At which biaxial strain in the (11-20) plane does the density of Fe2Ni (CdI2 type) come to 8.98 g/cm³, within 0.02 g/cm³? We answer this with EAM runs in LAMMPS. The only settings we can calculate are -3, -2, -1 and 0 %.

We begin with 0 %, which yields 8.59 g/cm³.

The current value is too low. Because stretching a crystal usually lowers its density, the search continues with -1 % and gets 8.72 g/cm³.

Drawing a straight line through the last two points puts the target near -3.0 %. At -3 %, the nearest option, we obtain 8.99 g/cm³.

That is within the tolerance. The search takes three runs in total.